At which share of Se replaced by Te does the lattice parameter a of PbSe (rock salt) reach 6.28 Å, give or take 0.02 Å? Calculations with PBEsol in GPAW 26.7.0 can answer that. Results can be obtained for 0, 25, 50, 75 and 100 % and nothing in between.

At 0 %, the first calculation comes out at 6.10 Å. The opening run sat at one end of the range of settings, and its value was too low. With only one direction left to explore, we move to 50 %, which produces 6.27 Å. This meets the target of 6.28 Å within the tolerance, so no further runs are needed. In all, the search took two runs.